For C (P6_3/mmc), the share of C replaced by Si is varied until the density reaches 2.934 g/cm³ within 0.060 g/cm³, with each run calculated by PBE in VASP. At settings other than 0, 37.5, 62.5, 87.5 and 100 %, no runs could be done.

At 0 %, the first calculation gives 3.494 g/cm³. With the first run at the limit of the range and its value too high, only the settings on the far side were left to try. 37.5 % came next and gave 3.164 g/cm³.

From a straight line through the last two runs, the target should be reached near 64 %. The run at 62.5 %, the nearest available setting, gives 2.960 g/cm³. This is within the tolerance, so the search ended after three runs.

For reference, the runs above are listed in the table below in the order they were performed.

<table>
<tr><th>share replaced (%)</th><th>density (g/cm³)</th></tr>
<tr><td>0</td><td>3.494</td></tr>
<tr><td>37.5</td><td>3.164</td></tr>
<tr><td>62.5</td><td>2.960</td></tr>
</table>